For HfO2 (P4_2/nmc), the biaxial strain in the (001) plane was sought at which the band gap equalled 4.28 eV to within 0.02 eV. All runs used PBE in VASP. Runs were possible only at -1, 0, +1 and +2 %.

A first calculation at -1 % returned 4.69 eV. Since the first run was already at the limit of the range and gave too high a value, the remaining settings all lay in one direction. 0 % was selected next. Result: 4.68 eV. The result moved toward the target without reaching it. The search continued to +2 %, which gave 4.28 eV. The tolerance was met, and the search ended here.